Finding the strain along [100] under uniaxial stress that gives NiAuSn (I4/mmm) a set transverse strain

The task: find the strain along [100] under uniaxial stress that gives NiAuSn (I4/mmm) a transverse strain of 0.57 %, within 0.05 %. We calculate with LDA in SIESTA 5.4.2. We restrict the search to the settings we can compute, which are -1.5, -0.75, +0.75 and +1.5 %.

We begin with +1.5 %. This gives −0.50 %. Physics points the way here: a crystal that is stretched in one direction usually shrinks across it. With the value too low, we pick −0.75 %. The result is 0.28 %.

Fit a straight line to the last two points. It predicts the target at about −1.59 %. At −1.5 %, the nearest setting, we obtain 0.57 %. That is close enough to 0.57 %, and we stop here after three runs.